Which of the 9 crystals of space group Imm2 that contain tin reaches a transverse speed of sound of 3.2 km/s, within 0.1 km/s, follows from calculations with PET-MAD-S 1.6 in UPET 0.3.1, run for one candidate at a time.

The table below gives the known mean atomic mass for all candidates.

```
candidate  mean atomic mass (u)
Si3GeSn2                     66
Ge9Sn                        77
Si4GeSn                      51
Au3Sn                       177
SiGe3Sn2                     81
Si3Ge2Sn                     58
Si2Ge2SnC                    55
SnPb2C3                      95
GeSn5C4                      71
```

The search relies on a trend from earlier results for crystals of space group Imm2 that contain tin: where the mean atomic mass is higher, the transverse speed of sound is mostly lower.

The search starts with Ge9Sn, whose transverse speed of sound comes out at 2.5 km/s.

The value is too low, so Si4GeSn, with a lower mean atomic mass of 51 u, comes next and gives 3.5 km/s.

A straight line through the last two results reaches the target at a mean atomic mass near 59 u. Nearest among those left is Si3Ge2Sn (58 u), with a result of 3.1 km/s.

This crystal is the one the search looks for, so the search stops here.